This search looked for the strain along [1-100] under uniaxial stress that gave MoC (WC type) a mean nearest-neighbour distance of 2.2005 Å, within 0.0005 Å. The mean nearest-neighbour distance was calculated with BEEF-vdW, using VASP. The only settings at which runs could be carried out were -2, -1, 0, +1 and +2 %.

The first setting tried was -1 %, and the result was 2.1923 Å.

At this point the value was too low. From physics, stretching a crystal usually moves its atoms apart. Following this, 0 % was run next and gave 2.2006 Å.

Since this lay within the tolerance, no further runs were needed, and two runs had been made in total.